**A target density among crystals that contain palladium**

Target: a density of 6.06 g/cm³, within 0.20 g/cm³, among 13 crystals that contain palladium. Candidates were calculated one by one with r2SCAN in the unnamed plane-wave code. Known values of the mean atomic mass for the candidates are as follows.

```
candidate    structure  mean atomic mass (u)
CuPd2Sn3          R-3c                 105.4
Nb2Pd3Se8         Pbam                  87.4
Mn4Co3Pd        P4/mmm                  62.9
PdPtSe4         P2_1/c                 102.9
Al2Ni5Pd        I4/mmm                  56.7
Ni2CuPdSn4        P2/m                  95.3
Ti4Ni3PdSi4         Pm                  48.9
Sc4Pd3PtSb4      P-43m                  98.4
Pd4Te5Se3           R3                 108.4
In2AuPd2          P3m1                 127.9
CoNiPd4Sn2        Pmmm                  97.6
InPd         CsCl type                 110.6
NiPd             Fd-3m                  82.6
```

Earlier results for crystals that contain palladium suggest that the density is mostly higher where the mean atomic mass is higher, and the search uses this as a guide.

For PdPtSe4, the first candidate, the density is 8.55 g/cm³. The value is too high, so the next candidate, Al2Ni5Pd, has a lower mean atomic mass (56.7 u). It yields 8.11 g/cm³. The result is above the target, so we moved to Ti4Ni3PdSi4, whose mean atomic mass is lower at 48.9 u. It gives 6.05 g/cm³. So this is the one, and the search is complete after three runs.